Among 11 crystals that contain gallium, we seek a band gap of 1.3 eV, within 0.1 eV. Each trial is one r2SCAN calculation in the unnamed code.

Start from mean nearest-neighbour distance, known for each candidate from earlier calculations.

\begin{tabular}{lrr}
\hline
candidate & structure & mean nearest-neighbour distance (Å) \\
\hline
Al2Ga2Sb3P & Cmm2 & 2.515 \\
AlGa3As3P & Pmm2 & 2.425 \\
Mg2GaTl & F-43m & 3.084 \\
GaCuTe2 & I4\_1/amd & 2.772 \\
GaCuO2 & R-3m & 1.884 \\
Li2Ga2Se3S & C2 & 2.374 \\
YGa2N3 & P3m1 & 1.992 \\
GaAlN2 & Pmc2\_1 & 1.902 \\
GaIr & Pnma & 2.521 \\
HfTiGaCuO6 & R3 & 1.938 \\
GaCu3N & Pm-3m & 2.132 \\
\hline
\end{tabular}

Guide: in earlier results for crystals that contain gallium, the band gap is mostly smaller where the mean nearest-neighbour distance is larger. The first candidate is GaCu3N, with a band gap of 0.0 eV. The result is below the target, so we move to a smaller mean nearest-neighbour distance and take GaCuO2, at 1.884 Å. Result: 1.3 eV. This crystal meets the tolerance and ends the search.